Calculations with PET-OMAD-S in UPET 0.3.1, carried out for one candidate at a time, are used to find which of 9 crystals that contain germanium has a transverse speed of sound of 2.024 km/s within 0.040 km/s. The volume per atom of every candidate is known from earlier calculations and is given in the following table.

```
candidate,structure,volume per atom (Å³)
Si5Ge4Sn,R3m,22.34
SrMg2InGe,I4mm,24.94
Si4GeSnC6,Cm,11.47
Ba3GeSe4,P4/mmm,32.44
Pt6SiGeSn,P-6,15.59
Si5Ge4Sn3C4,P3m1,17.45
Ge4SnSe4S,C2/m,21.90
Si5GeSnPb,Cm,24.02
SiGe3C2,P6_3/mmc,12.76
```

Among crystals that contain germanium, a larger volume per atom has in earlier results mostly gone together with a lower transverse speed of sound, and the selection follows this relation.

For the first candidate, Si5Ge4Sn, the calculation gives 3.007 km/s.

This is too high, so a crystal with a larger volume per atom is taken next: SrMg2InGe, whose volume per atom is 24.94 Å³. It gives 2.501 km/s.

The value lies above the target. The search therefore moves to Ba3GeSe4, with a larger volume per atom of 32.44 Å³, and obtains 2.035 km/s.

With its result inside the tolerance, this crystal is the one sought, and no further candidates are examined.